We search 10 crystals that contain copper for a Debye temperature of 385.0 K, within 8.0 K, running MACE-MPA-0+D3(BJ) in MACE 0.3.16 on a single candidate at each step.

From earlier calculations, the mean nearest-neighbour distance of every candidate is already known:

\begin{tabular}{lrr}
\hline
candidate & structure & mean nearest-neighbour distance (Å) \\
\hline
ScIn2Cu3O6 & C2/m & 1.93 \\
Sc2InCu3O6 & C2/m & 1.91 \\
GaTlCu2S4 & I-4 & 2.32 \\
ScIn3Cu4O8 & C2/m & 1.93 \\
CuAgCl2 & P4/mmm & 2.65 \\
CuAgSe & Cmcm & 2.45 \\
Y4Cu4Se3SO4 & I4mm & 2.33 \\
CuSiAsS & R3m & 2.21 \\
GaInCu2O4 & P-3m1 & 1.92 \\
AlInCu2O4 & P-3m1 & 1.91 \\
\hline
\end{tabular}

Among crystals that contain copper, a larger mean nearest-neighbour distance mostly goes with a lower Debye temperature, according to earlier results. The search uses this to choose among the candidates. The first candidate is ScIn2Cu3O6, with a Debye temperature of 339.5 K. Too low, so we turn to Sc2InCu3O6, whose mean nearest-neighbour distance of 1.91 Å is smaller. It gives 383.4 K. This crystal matches the target of 385.0 K, so no further candidate is needed.